### Matching a target transverse speed of sound within crystals that contain iron

One candidate at a time, EAM runs in LAMMPS look for a crystal among 12 crystals that contain iron with a transverse speed of sound of 2.27 km/s, within 0.03 km/s.

The table lists the volume per atom of each candidate, as known from earlier calculations.

| candidate | volume per atom (Å³) |
|---|---|
| Fe2Co2Ni3Pt (Pmm2) | 11.4 |
| FeCo4Pd (Cm) | 11.9 |
| Fe2Co3Ni3 (Pmc2_1) | 11.2 |
| Fe3Pd (Cu3Au type) | 12.7 |
| FeCo3Ni (Cm) | 11.2 |
| Fe3Ni2Pt (C2/m) | 11.5 |
| Fe2CoNi4Pt (Pmm2) | 11.4 |
| Fe6Co (C2/m) | 11.6 |
| FeCo2Ni (R-3m) | 11.2 |
| Fe3Pd2 (I4/mmm) | 12.7 |
| Fe6Co5Pt (Pmmm) | 11.4 |
| Fe3CoNi4Pt4 (Pmm2) | 12.0 |

The choice is guided by earlier results for crystals that contain iron: a larger volume per atom has mostly come with a lower transverse speed of sound.

First up is FeCo2Ni, at 2.57 km/s.

To come down, the next choice is Fe6Co, whose volume per atom of 11.6 Å³ is larger. It gives 3.11 km/s.

The result for Fe6Co moved away from the target, against the rule of thumb, so volume per atom is not all that counts. The search goes on. To come down, the next choice is Fe3Pd, whose volume per atom of 12.7 Å³ is larger. It gives 2.27 km/s.

With this result the search has found its crystal, after three runs.